Searching crystals of space group Pmm2 that contain tin for a given bulk modulus

Which of 10 crystals of space group Pmm2 that contain tin has a bulk modulus of 27.49 GPa, within 3.00 GPa? This is answered by calculating the bulk modulus of one candidate at a time, with PET-MAD-S 1.6 in UPET. The table below lists the volume per atom of each candidate, taken from earlier calculations.

```
candidate,volume per atom (Å³)
CdAg5Sn2,19.425
Si5Ge8Sn3,23.981
Ag3Pd3Sn2,17.305
SiGeSn2,27.985
Cu2AuPdSn4,20.188
Sn5C3,19.551
Ba4AlSn3,39.218
ZrTa3Nb2Sn2,19.160
Zn3Pt3Sn2,17.122
GeSn2Pb,33.882
```

Within crystals of space group Pmm2 that contain tin, previous results show an opposite trend between the two properties: as the volume per atom increases, the bulk modulus mostly decreases. The next candidate is chosen with this in mind.

The search starts with GeSn2Pb, whose bulk modulus turns out to be 41.61 GPa. To bring the result down, the search picks a crystal with a larger volume per atom: Ba4AlSn3 (39.218 Å³). It gives 28.13 GPa. This crystal meets the target of 27.49 GPa, which ends the search.